Calculations with PBE+D3 in CP2K 2026.2 are used to determine the strain along [010] under uniaxial stress at which the band gap of CaMgCl4 (C2/m) comes to 4.56 eV, within a tolerance of 0.01 eV. The settings available for the runs are limited to -1, 0, +1 and +2 %.

We begin at 0 %, where the calculation yields 4.64 eV. So far the value is above the target. To learn which way to go, we make a second run at −1 %, and it returns 4.68 eV.

A linear estimate from the last two runs places the target at roughly +2.0 %, so the next run is at the nearest available setting, +2 %. It gives 4.55 eV. With this result inside the tolerance, the search stops, having taken three runs in total.